Using rev-vdW-DF2 in VASP 6.6.1, we look through 13 crystals of three elements one by one for an effective hole mass of 0.80 mₑ, within 0.03 mₑ. Earlier calculations give the following band gaps for the candidates.

```json
[
  {"candidate": "GeSnS2 (Cc)", "band gap (eV)": 1.06},
  {"candidate": "PbSnS2 (R3m)", "band gap (eV)": 0.74},
  {"candidate": "B2PN (Pm)", "band gap (eV)": 1.48},
  {"candidate": "W3Te4Se2 (P3m1)", "band gap (eV)": 0.47},
  {"candidate": "Mo4Se5S3 (Cm)", "band gap (eV)": 0.83},
  {"candidate": "Mo2SeS3 (Imm2)", "band gap (eV)": 0.82},
  {"candidate": "GaBS2 (P-6m2)", "band gap (eV)": 1.42},
  {"candidate": "Sc2Ge2S5 (P-3m1)", "band gap (eV)": 0.94},
  {"candidate": "MgPbI4 (R-3m)", "band gap (eV)": 1.44},
  {"candidate": "GaB3N4 (C2/m)", "band gap (eV)": 1.51},
  {"candidate": "CdGeO2 (Pnma)", "band gap (eV)": 1.67},
  {"candidate": "ZrNCl (R-3m)", "band gap (eV)": 1.75},
  {"candidate": "MgPb2O3 (P4mm)", "band gap (eV)": 1.88}
]
```

For crystals of three elements, previous results suggest that the effective hole mass is usually larger when the band gap is larger. This steers the search. We start with ZrNCl, which gives 0.93 mₑ. The result is too high. Choosing a smaller band gap, we take CdGeO2, whose band gap is 1.67 eV, and get 1.16 mₑ. The result for CdGeO2 has moved away from the target, against the rule of thumb, so the band gap is clearly not all that counts. The search continues. Since the value is too high, a crystal with a smaller band gap comes next. That is GaBS2, at 1.42 eV, and it yields 0.79 mₑ. That matches the target of 0.80 mₑ, and the search stops after three runs.